We want the pressure at which AlB3PN3 (Imm2) has a band gap of 1.035 eV, to within 0.010 eV, and we find it with PBE calculations in Quantum ESPRESSO. For the geometry, an earlier relaxation with rev-vdW-DF2 was used. Results can be obtained for 0, 1.5, 3, 4.5 and 6 GPa and nothing in between.

The search opens at 0 GPa, with a result of 1.215 eV.
The opening run sat at one end of the range of settings, and its value was too high. With only one direction left to explore, we move to 3 GPa, which produces 1.041 eV.
With this result inside the tolerance, the search is complete after two runs.